This section identifies a crystal among 15 films with (11-20) faces whose electron affinity equals 3.76 eV within 0.10 eV. Each candidate is calculated in turn with HSE06@PBE in GPAW. A preceding relaxation with r2SCAN provides the crystal structures used here. Earlier calculations give the following values of band gap for the candidates.

| candidate | crystal structure | film | band gap (eV) |
|---|---|---|---|
| MgHfIn2O6(11-20) | P-3m1 | 3.5 Å | 3.6 |
| RbYS2(11-20) | R-3m | 6.1 Å | 3.0 |
| SiGe(11-20) | wurtzite | 3.9 Å, H-capped | 3.8 |
| GaP(11-20) | wurtzite | 3.8 Å | 2.7 |
| Al2O3(11-20) | R3m | 6.0 Å | 5.8 |
| AlAs(11-20) | wurtzite | 10.0 Å | 2.3 |
| AlInO3(11-20) | R3m | 6.5 Å | 3.3 |
| Mg2PCl(11-20) | P-6m2 | 13.4 Å | 2.3 |
| MgZnO2(11-20) | P-6m2 | 7.0 Å | 3.0 |
| CaClF(11-20) | P6_3/mmc | 9.8 Å | 6.4 |
| CdHgS2(11-20) | R3m | 8.3 Å | 2.0 |
| MgPbSeS(11-20) | P-6m2 | 7.9 Å | 2.3 |
| Al2InAs3(11-20) | P3m1 | 4.1 Å | 2.5 |
| NaBiS2(11-20) | R-3m | 4.1 Å | 3.1 |
| AlGaInAs3(11-20) | P3m1 | 8.3 Å | 1.8 |

The choice of candidates follows a trend seen in earlier results for films with (11-20) faces. In these, a larger band gap usually comes with a smaller electron affinity.

Our first calculation, for RbYS2(11-20), gives 1.75 eV. To bring the value up, we move to AlGaInAs3(11-20), which has a smaller band gap (1.8 eV). Its result is 3.69 eV. This crystal is therefore the one we look for, and the search ends.